Among 12 crystals of three elements, we want one with a density of 4.3 g/cm³, accepting a deviation of up to 0.4 g/cm³. The candidates are run one by one with SevenNet-0 in SevenNet 0.13.0. To guide the choice, the table gives the mean atomic mass of every candidate, which we already have.

```
candidate	mean atomic mass (u)
HfTi2Si2 (I4/mmm)	66.1
TaCdO3 (cubic perovskite)	68.3
In5As4P (I-4)	90.5
Hf3CN2 (P-3m1)	95.9
In5As3P2 (R3m)	86.1
Pt6SiGe2 (P-62m)	149.3
TaNbMo4 (F-43m)	109.6
SiTeO4 (Cmmm)	36.6
SrPtRu (Imma)	127.9
MgZn2O3 (Imm2)	33.8
Al4As3N (I-42m)	43.3
ScTaO4 (Cmmm)	48.3
```

A useful guide comes from earlier results for crystals of three elements: where the mean atomic mass is higher, the density is mostly higher as well.

1. We started with ScTaO4, which gives 6.6 g/cm³.
2. The target lies lower, so we went to a crystal with a lower mean atomic mass: MgZn2O3, at 33.8 u, which gives 4.5 g/cm³.

This crystal meets the target within the tolerance, so no further candidates were needed after two runs.